Screening point defects in crystals that contain scandium for a given value of substitution energy

The task is to find, among 11 point defects in crystals that contain scandium, a crystal whose substitution energy lies within 0.100 eV of 2.993 eV. Candidates are calculated one after the other with PET-OMAD-S in UPET.

The following table lists the distance to the site's neighbours of each candidate, taken from earlier calculations.

```
candidate   crystal structure                             defect  mean distance to neighbours (Å)
Sc5Pb3               P6_3/mcm         Bi-doped, cell of 32 atoms                           3.1755
ScGe2SbSe5                  –  Cd-doped, sheet, cell of 36 atoms                           2.8469
ScTaO4                   Pnc2         La-doped, cell of 24 atoms                           2.3823
Y2ScInN4                 C2/m         Sn-doped, cell of 32 atoms                           2.3000
MgSc2Se4             I4_1/amd         Bi-doped, cell of 28 atoms                           2.7438
ScAu2                  I4/mmm         Mg-doped, cell of 27 atoms                           2.8731
ScAlN2                   R-3m         Si-doped, cell of 28 atoms                           1.9916
Sc4Ir7Si6               Im-3m         Hf-doped, cell of 34 atoms                           2.8487
Sc9Al3O2                P-3m1         Sn-doped, cell of 28 atoms                           3.1025
Mg3Sc              Cu3Au type         Pb-doped, cell of 32 atoms                           3.1697
ScPd6Sb                P4/mmm         As-doped, cell of 32 atoms                           2.7787
```

Since earlier results for point defects in crystals that contain scandium show that those with a larger distance to the site's neighbours mostly have a lower substitution energy, the distance to the site's neighbours of each candidate offered a guide to where its substitution energy would lie.

Bi-doped MgSc2Se4 is calculated first. Its substitution energy is 2.872 eV. The result lies below the target. The next candidate therefore has a smaller distance to the site's neighbours: La-doped ScTaO4, at 2.3823 Å, which gives 3.044 eV. This matches the target of 2.993 eV, so the search stops with this crystal.